Pressure and the lattice parameter c of Ba4Ti3O10 (Cmce)

The target was a lattice parameter c of 29.13 Å, within 0.03 Å, for Ba4Ti3O10 (Cmce), to be reached by choosing the pressure. The calculations were done with r2SCAN in VASP 6.6.1. Runs were possible only at 0, 3, 6 and 9 GPa.

The first calculation was done at 0 GPa and gave 29.30 Å. The value so far was too high. Since pressure usually shortens the lattice parameters, the next run used 3 GPa, which gave 29.11 Å.

That value was close enough to 29.13 Å, and the search stopped there, having taken two runs. Exactly 29.13 Å would have been reached at about 2.68 GPa, interpolating between the runs.